**Crystals of space group Pnma: picking a crystal by its effective hole mass**

Which of 11 crystals of space group Pnma has an effective hole mass of 1.745 mₑ, within 0.060 mₑ? You calculate the effective hole mass for one candidate at a time with r2SCAN in VASP. Previous calculations supply the minimum direct gap of all candidates, listed below.

| candidate | minimum direct gap (eV) |
|---|---|
| Ca3GeS | 1.002 |
| SnS | 1.488 |
| LaInO3 | 3.485 |
| NaTaO3 | 2.710 |
| Ba2CdO3 | 2.610 |
| NaScSe2O6 | 4.351 |
| KTaO3 | 2.232 |
| GaSnBO4 | 3.479 |
| AlGaO3 | 3.558 |
| SrCaSi | 0.701 |
| Mg2SiO4 | 5.672 |

Past results for crystals of space group Pnma guide the search. In these crystals a larger minimum direct gap mostly means a larger effective hole mass. You start with NaTaO3, which gives 2.081 mₑ. Since the value exceeds the target, SnS comes next, with a smaller minimum direct gap of 1.488 eV. It gives 0.563 mₑ. A straight line through the two latest results reaches the target at a minimum direct gap of about 2.440 eV. The best match left is Ba2CdO3 (2.610 eV), and it yields 2.114 mₑ. The last two points suggest, on a straight line, a minimum direct gap of roughly 2.343 eV. Among the remaining crystals KTaO3 is closest, at 2.232 eV. Its result is 1.740 mₑ. That matches the target of 1.745 mₑ, and the search ends after four runs.